## Finding the biaxial strain in the (001) plane that gives B4PN3 (Cm) a chosen minimum direct gap

The task here is to find the biaxial strain in the (001) plane that brings the minimum direct gap of B4PN3 (Cm) to 2.34 eV, with a tolerance of 0.02 eV. The answer comes from calculations with r2SCAN using VASP 6.6.1. Calculations are available only at the following settings: -1.5, -0.75, 0, +0.75 and +1.5 %.

The search begins at +1.5 %, where the result is 2.46 eV.
Since the first run already sat at one end of the range of settings and its value was too high, the remaining candidates all lie on one side of it. Of these, 0 % comes next, and it gives 2.33 eV.
The search therefore ends after two runs, since the result is within the tolerance.